We wish to determine the biaxial strain in the (001) plane that brings the mean nearest-neighbour distance of GaIn2AsP2 (Imm2) to 2.5052 Å, to within 0.0010 Å. The calculations are made in CP2K with PBE+D3. Only the settings -0.75, 0, +0.75 and +1.5 % are available for the calculations.

At +1.5 %, the calculated value is 2.5196 Å. The value so far is too high. We know that stretching a crystal usually moves its atoms apart, so the next setting to try is +0.75 %. It gives 2.5124 Å.

If we draw a straight line through the last two runs, it meets the target at roughly 0.00 %. We therefore take the nearest available setting, 0 %, and obtain 2.5054 Å. The value agrees with the target of 2.5052 Å within the tolerance, which concludes the search after three runs.

Each run mentioned in this section appears in the table below, in chronological order.

```
strain (%)	mean nearest-neighbour distance (Å)
1.5	2.5196
0.75	2.5124
0	2.5054
```